The volume per atom of SiC (P6_3mc) is to be brought to 9.839 Å³, within 0.060 Å³, by choosing the biaxial strain in the (0001) plane. Each run is a PBE+D3(BJ) calculation in SIESTA. We may carry out runs at -3, -1.5, 0, +1.5 and +3 % and at no intermediate or additional settings.

At −1.5 % the result is 10.123 Å³.

At present the value is too high. It is known that stretching a crystal usually gives it more volume, so the search moves to −3 %. This gives 9.848 Å³.

The result agrees with the target of 9.839 Å³ within the tolerance, so no further runs are needed.